## Searching crystals that contain nitrogen for a crystal with a target elastic constant C11

Among 13 crystals that contain nitrogen, I searched for one whose elastic constant C11 is 609.51 GPa to within 20.00 GPa. Each candidate was calculated separately with PBEsol in VASP 6.6.1. From earlier calculations I already have the formation energy for every candidate, as shown in the following table.

```
candidate    structure  formation energy (eV/atom)
ScAl3N4          Pm-3m                      -1.420
Y2ScAlN4          R-3m                      -1.669
ZrHf2TiN4        I-4m2                      -1.944
Hf3Sn3N8            R3                      -0.674
In2SbN           P-4m2                       0.248
WMo3N4           P-3m1                      -0.571
Ge3N4            I-43d                      -0.160
Nb2WCN2          P-6m2                      -0.777
Nb4C3N           Pm-3m                      -0.785
MgSiN2             R3m                      -0.959
ZrHf3N4          Pm-3m                      -1.974
GaN        zinc blende                      -0.621
Mg2Ni3N           R-3m                       0.094
```

For crystals that contain nitrogen, earlier results show that a higher formation energy mostly goes with a lower elastic constant C11, and I choose the next candidate on that basis. Starting candidate: Ge3N4, result 263.40 GPa. The result is below the target. Next came ScAl3N4, with a lower formation energy of -1.420 eV/atom, which gave 428.65 GPa. Since the value falls short of the target, I took ZrHf3N4, whose formation energy is lower at -1.974 eV/atom. The result was 649.22 GPa. From a straight line through the last two results, the target lies at a formation energy of about -1.874 eV/atom. The run for ZrHf2TiN4, the nearest remaining candidate at -1.944 eV/atom, gave 618.91 GPa. With this result inside the tolerance, I have found the crystal, after four runs.